Locating a chosen volume per atom among crystals of two elements

The search concerns 12 crystals of two elements, and the goal is a volume per atom of 30.0 Å³, within 0.8 Å³. With PBE+D4 in VASP 6.6.1, the candidates are calculated one at a time.

Each candidate's mean atomic mass is known beforehand and appears in the table below.

```
candidate,mean atomic mass (u)
BAs (P4/mmm),42.87
InP (zinc blende),72.90
Ca3Lu (Cu3Au type),73.80
GaAs (Amm2),72.32
AlN (wurtzite),20.49
HfB2 (P6/mmm),66.70
TiSi2 (Fddd),34.68
FeI2 (CdI2 type),103.21
MgB2 (P6/mmm),15.31
CuI (zinc blende),95.22
WGe (rock salt),128.24
SnSe (rock salt),98.84
```

Earlier results for crystals of two elements show that those with a higher mean atomic mass mostly have a larger volume per atom. This trend guides the choice of candidates. A first calculation, for AlN, yields a volume per atom of 10.4 Å³. Below the target as it is, this result calls for a crystal with a higher mean atomic mass. The choice falls on SnSe, with 98.84 u, which gives 26.6 Å³. According to a straight line through the two most recent results, the target corresponds to a mean atomic mass of about 115.28 u. Of the crystals not yet calculated, FeI2, with 103.21 u, lies nearest, and it gives 29.8 Å³. Since this falls within the tolerance, the search is complete and this crystal is the answer.